The task was to find, among 13 crystals of space group I4/mmm, one whose maximum zone-centre phonon frequency without LO shift was 335.0 cm⁻¹ within 20.0 cm⁻¹. Candidates were calculated one at a time with PET-MAD-S 1.6 in UPET.

The known mean atomic mass of all candidates is given below.

```
candidate,mean atomic mass (u)
Na4LiH5,10.4
ZrSi3,43.9
Hg5Te4S,154.5
SrAl4,39.1
Hf2Ag,155.0
LaPd2Ge2,99.4
ZrTi4N5,35.3
Hf5C2N3,95.8
VSi2,35.7
In2TeS2,84.3
Ta2Mo5,120.2
NbMo2,94.9
Hf4RuN5,88.5
```

Among crystals of space group I4/mmm, earlier results had shown that the maximum zone-centre phonon frequency without LO shift was mostly lower where the mean atomic mass was higher. We used this to pick candidates.

We started with Ta2Mo5, which gave 240.4 cm⁻¹.

The result was below the target, so LaPd2Ge2 came next, at a lower mean atomic mass of 99.4 u. It gave 208.3 cm⁻¹.

LaPd2Ge2 did not follow the rule of thumb, and its result moved away from the target. The mean atomic mass was clearly not all that mattered, and we kept going. To bring the value up, we picked In2TeS2, with a lower mean atomic mass of 84.3 u, and obtained 260.0 cm⁻¹.

Too low: the next choice was ZrSi3, whose mean atomic mass was lower at 43.9 u. The result was 340.6 cm⁻¹.

It met the target of 335.0 cm⁻¹, so no further crystals were examined.